For W3SeS5 (single layer), the strain along a shortest lattice vector under uniaxial stress is varied until the minimum direct gap comes to 2.129 eV within 0.010 eV, with each run calculated by GFN1-xTB in tblite. At present, the calculations can be carried out at 0, +0.75, +1.5 and +2.25 % only.

At +0.75 %, the first result is 2.098 eV. Next comes +1.5 %, because the value is too low and one run alone does not tell which way to go. This gives 2.044 eV. Using a straight line through the two latest results gives about +0.32 %, and the run at 0 %, the nearest setting, gives 2.153 eV. The search ends without a setting that meets the tolerance. Results for the neighbouring settings 0 % and +0.75 % bracket 2.129 eV, yet both miss it. Closest is 0 %, with 2.153 eV, and linear interpolation places the target near +0.33 %.